Task: find the biaxial strain in the (111) plane at which Ru (fcc) has an in-plane stress of -7.7 GPa, give or take 0.7 GPa. Each run uses r2SCAN in the unnamed code. Runs are only possible at -1, -0.5, +0.5 and +1 %.

A first calculation at +1 % gives 6.9 GPa. The current value is too high. It is known that more stretching needs more tensile stress. This points towards -0.5 %, which gives -3.8 GPa. On a straight line through the last two results, the target lies at about -1.05 %. At -1 %, the nearest available setting, we get -7.8 GPa. Done. At -1 % we get -7.8 GPa, which meets the target of -7.7 GPa.